## A computational search of phosphorus-doped crystals for a specified substitution energy

This search targets a substitution energy of 1.59 eV, within 0.06 eV, among 14 phosphorus-doped crystals. Each candidate is calculated separately with PET-OMat-S+D3(BJ) in UPET 0.3.1. For each candidate, the change in volume per atom is known from earlier calculations and is listed below.

```
candidate   crystal structure                                                               defect  change in volume (%)
Mo4TeSeS6                P3m1                                            P-doped, cell of 36 atoms                 -0.47
Zn3Cd2SeS4                R3m                                            P-doped, cell of 30 atoms                  0.43
HfPtSe2S2                  Pm                                            P-doped, cell of 24 atoms                 -1.35
GeSnSe3S                 P3m1                                            P-doped, cell of 24 atoms                 -1.66
SiC                    P6_3mc    P-doped, +1% biaxial strain in the (0001) plane, cell of 32 atoms                 -0.17
TiSnS4                  P-3m1  P-doped, −0.8% biaxial strain in the (0001) plane, cell of 24 atoms                 -1.06
Hf4SeS7                  P3m1                                            P-doped, cell of 36 atoms                  0.05
BiSb3Te5Se                R3m                                            P-doped, cell of 40 atoms                 -2.03
WSe2                 P6_3/mmc                                            P-doped, cell of 24 atoms                 -0.87
ZnTe              zinc blende                                            P-doped, cell of 32 atoms                 -2.16
Zr3Si5C8                  P-4                                            P-doped, cell of 32 atoms                 -0.58
MoS2                 P6_3/mmc                                            P-doped, cell of 24 atoms                 -0.61
ZrGeTe                 P4/nmm                                            P-doped, cell of 24 atoms                 -2.16
Cd5Te4S                   R3m                                            P-doped, cell of 30 atoms                 -1.86
```

The choice of the next candidate follows a trend seen in earlier results for phosphorus-doped crystals: a larger change in volume per atom mostly accompanies a higher substitution energy. For P-doped BiSb3Te5Se, the first candidate, the substitution energy comes out as 0.92 eV. To raise the result, the search moves to a larger change in volume per atom with P-doped TiSnS4 (-1.06 %), which gives 2.17 eV. Linear estimation gives a change in volume per atom of about -1.51 % for the target. Among the candidates left, P-doped GeSnSe3S lies nearest at -1.66 %, and its result is 1.40 eV. From a straight line through the latest two points, the target corresponds to a change in volume per atom of about -1.51 %. We calculate P-doped HfPtSe2S2 (-1.35 %), the closest match, and obtain 1.57 eV. This crystal meets the target of 1.59 eV within the tolerance, so the search stops here.